Calculations with CHGNet 0.3.0 in the chgnet package were used to find the biaxial strain in the (001) plane that brings the in-plane stress of GaInCu2Se4 (I-4) to -0.32 GPa within 0.07 GPa. Within this data set, the setting takes the values -3, -1.5, +1.5 and +3 % only.

At -3 %, the first calculation yields -0.63 GPa. The value obtained so far is too low, and more stretching needs more tensile stress. The search therefore moved to +1.5 %, where the result is 0.44 GPa. A linear estimate based on the last two runs gives about -1.7 %. Of the available settings, -1.5 % is closest. It yields -0.35 GPa. The deviation from the target of -0.32 GPa is within the tolerance, and the search ends after three runs.